Among 10 crystals of two elements, one with a density of 6.5 g/cm³ within 0.3 g/cm³ is sought. PBE calculations in VASP, one candidate at a time.

Known mean atomic mass of each candidate:

```
candidate    structure  mean atomic mass (u)
Bi2Te5           P-62m                   151
Li2B              Immm                     8
YRh          CsCl type                    96
LiBi2            P-6m2                   142
W3Bi            I4/mmm                   190
NaRh              Cmmm                    63
SbP        zinc blende                    76
Ba3Si       Cu3Au type                   110
SbC2            I4/mmm                    49
Zn2W       cubic Laves                   105
```

In earlier results for crystals of two elements, mean atomic masses and densities mostly rise together: a higher mean atomic mass usually means a higher density. This guides the choice.

For Zn2W, the first candidate, density is 12.4 g/cm³. The value is above the target, so the next candidate has a lower mean atomic mass. This is SbC2 (49 u), which gives 4.5 g/cm³. A straight line through the last two results gives a mean atomic mass of about 63 u. The nearest candidate left, NaRh with 63 u, gives 6.3 g/cm³. Close enough to 6.5 g/cm³, so this is the crystal sought.